The goal is to find the share of P replaced by As that brings the lattice parameter b of TaWMoP3 (Amm2) to 3.1977 Å, with a tolerance of 0.0070 Å. Each run is an LDA calculation in GPAW. In this exercise, calculations are limited to 0, 33.3, 66.7, 83.3 and 100 %.

The calculation at 66.7 % comes out at 3.2945 Å. This value is above the target. With only one point, the direction is not yet clear, so we try 33.3 % next and get 3.2443 Å. Drawing a straight line through the last two results, we expect the target at about 2 %. We run at the closest available setting, 0 %, and get 3.1945 Å. The result is within the tolerance, and the search is finished after three runs.

Here are all of these runs together, in the order we carried them out.

| share replaced (%) | b (Å) |
|---|---|
| 66.7 | 3.2945 |
| 33.3 | 3.2443 |
| 0 | 3.1945 |